## Finding the strain along [001] under uniaxial stress that gives Zn2SeS (P-4m2) a desired minimum direct gap

This section seeks the strain along [001] under uniaxial stress at which Zn2SeS (P-4m2) attains a minimum direct gap of 1.604 eV, to within 0.005 eV, using PBEsol+U as implemented in Quantum ESPRESSO. Calculations are available only at -1.2, 0, +1.2 and +2.4 %, so the answer can be given only in terms of these settings.

At −1.2 %, the initial run produces 1.670 eV. With the first run at one end of the range producing a value that was too high, only settings lying on one side were left to examine. Of these, 0 % came next, and the result was 1.638 eV. From a straight line through the last two results, the target should be reached at about +1.3 %, and the run at the nearest available setting, +1.2 %, yields 1.603 eV. Since this agrees with the target of 1.604 eV within the tolerance, no further runs are needed.

All of the calculations mentioned in this section are gathered in the following table, which preserves the order in which they were made.

```
strain (%),minimum direct gap (eV)
-1.2,1.670
0,1.638
1.2,1.603
```